Tuning the electron affinity of Sb2Te2Se (single layer) by biaxial strain in its plane

Looking for the biaxial strain in its plane that gives Sb2Te2Se (single layer) an electron affinity of 4.3 eV (within 0.1 eV). Using HSE06 in VASP. Before these runs, all structures were relaxed with PBE. The available settings are 0, +1.2, +2.4 and +4.8 %. Nothing in between can be run.

At +4.8 % the value is 5.1 eV. Too high at the first run, which sat at the edge of the settings. So we can only go one way. The next run uses +2.4 %. Result: 4.7 eV.

From a straight line through the last two results: about 0.0 %. Nearest setting, 0 %, gives 4.3 eV. Close enough to 4.3 eV. Search done after three runs.